Finding the strain along [11-20] under uniaxial stress at which BaSr2Ti3O9 (P-3m1) reaches a target band gap

The question is at which strain along [11-20] under uniaxial stress the band gap of BaSr2Ti3O9 (P-3m1) reaches 1.730 eV, within 0.005 eV. We answer it with PBEsol calculations in VASP 6.6.1. Any run has to use one of 0, +0.8, +1.6 and +2.4 %. Settings in between are not available.

The first run, at 0 %, gives 1.797 eV.

The first run used an end of the available range and gave a value above the target. Only settings on one side remain, so +1.6 % is run next. It gives 1.732 eV. That lands within the tolerance around the target 1.730 eV, and we stop.